Crystals of four elements screened for a target volume per atom

The aim is to identify, among 14 crystals of four elements, one whose volume per atom equals 10.651 Å³ within 0.600 Å³. Each candidate is calculated separately in UPET 0.3.1 using PET-OMat-S. The table below gives the known mean atomic mass for every candidate.

| candidate | structure | mean atomic mass (u) |
|---|---|---|
| Ba3Mg2Hf3As10 | Amm2 | 96.96 |
| In3BBiAs3 | Amm2 | 98.63 |
| TiTlCuN2 | P-4m2 | 68.76 |
| Mn3Au2PtSb3 | P3m1 | 124.35 |
| Zn6WTeN8 | Pm | 50.99 |
| Nb4BPTe2 | P-3m1 | 83.58 |
| Zn2Pb4Te5Se | Pm | 139.71 |
| Ti2TaVO8 | Immm | 37.97 |
| Zr2HfWSi4 | Pm | 82.14 |
| Si16Ge2SnPb | Pm | 46.03 |
| Li2GaInO4 | C2/m | 32.80 |
| ZrHfAlCu | F-43m | 90.06 |
| Li6Sb2Se5S | P1 | 50.86 |
| SrZrPd2Sb2 | R3m | 105.87 |

The search is guided by earlier results for crystals of four elements: in these, a higher mean atomic mass is mostly accompanied by a larger volume per atom. The first candidate is Li6Sb2Se5S, whose volume per atom comes out as 23.002 Å³. That is too high, so the next candidate has a lower mean atomic mass: Li2GaInO4, at 32.80 u. It gives 10.346 Å³. This lies within the tolerance around the target of 10.651 Å³, so this crystal is the one sought. The search required two runs.